Finding the share of S replaced by Se that gives CdS (zinc blende) a prescribed bulk modulus

Calculations with PBE in VASP are used to determine the share of S replaced by Se at which the bulk modulus of CdS (zinc blende) equals 49.43 GPa, within 0.40 GPa. Only a limited set of settings is available for the calculations, namely 0, 25, 50, 75 and 100 %.

A first run is made at 0 %, and a value of 53.93 GPa is obtained. At the first setting, which lies at one end of those available, the value is too high. It follows that the next candidate is 50 %. This run gives 49.42 GPa.

The result agrees with the target within the tolerance, so the search is stopped after two runs. If the results are interpolated, exactly 49.43 GPa is expected at about 49.9 %.